The goal is to find, among 10 crystals of three elements, a crystal whose band gap is 2.5 eV to within 0.1 eV. The band gap was computed with AM05 in Elk, candidate by candidate. The atomic positions and cells were relaxed with PBEsol first, and the calculations here were run on those structures.

Known mean atomic mass for all candidates:

| candidate | structure | mean atomic mass (u) |
|---|---|---|
| CuAgCl2 | P-4m2 | 60.6 |
| AlTlF4 | P4/mmm | 51.2 |
| GeSnTe2 | P4/mmm | 111.6 |
| AlNi2W | Heusler | 82.1 |
| Na2PdH2 | I4/mmm | 30.9 |
| GaInN2 | R-3m | 53.1 |
| ScGaN2 | P3m1 | 35.7 |
| AlCuGe | half-Heusler | 54.4 |
| BaLaAg10 | Pmmm | 112.9 |
| KNaH2 | P4/mmm | 16.0 |

What helps here is that, in earlier results for crystals of three elements, a higher mean atomic mass has mostly come with a smaller band gap. So the mean atomic mass can guide which one to check.

The first calculation is for ScGaN2. It gives 2.2 eV. Too low means going to a lower mean atomic mass. For Na2PdH2 (mean atomic mass 30.9 u) the result is 0.0 eV. Na2PdH2 went in the opposite direction to what the mean atomic mass suggested, so the mean atomic mass is only a rough guide. Since the result is below the target, I picked a crystal with a lower mean atomic mass, KNaH2 with 16.0 u, and got 2.4 eV. It's within the tolerance, so this is the one. Total: three runs.